**Screening crystals of space group Cmmm that contain palladium by shear modulus**

We are looking among 13 crystals of space group Cmmm that contain palladium for one with a shear modulus of 49.83 GPa, give or take 1.00 GPa. Candidates are calculated one by one with EAM in LAMMPS 22 Jul 2025. We already have the volume per atom of every candidate from earlier calculations. The table sums it up.

| candidate | volume per atom (Å³) |
|---|---|
| Ni9PdPt2 | 11.62 |
| FePd3 | 14.01 |
| Au7Pd | 16.69 |
| Co2PdPt | 12.95 |
| Co3Pd | 12.29 |
| AuPd3 | 15.28 |
| Ni5Pd2Pt | 12.35 |
| Fe7PdPt8 | 13.09 |
| Fe2Ni2PdPt3 | 12.79 |
| FeCoPd2 | 13.23 |
| CuPd3 | 14.15 |
| CoNiPdPt | 12.90 |
| Fe2CoPd | 12.52 |

The choice is guided by earlier results for crystals of space group Cmmm that contain palladium, where a larger volume per atom usually came with a lower shear modulus. Starting with Fe2Ni2PdPt3, we get a shear modulus of 54.62 GPa. That is too high, so we move to a crystal with a larger volume per atom: FeCoPd2, at 13.23 Å³. It gives 58.44 GPa. Against the rule of thumb, FeCoPd2 ends up further from the target. Volume per atom is only part of the picture, so the search goes on. Since the value is too high, we try CuPd3, which has a larger volume per atom of 14.15 Å³. Result: 49.79 GPa. That matches the target of 49.83 GPa, and the search ends with this crystal.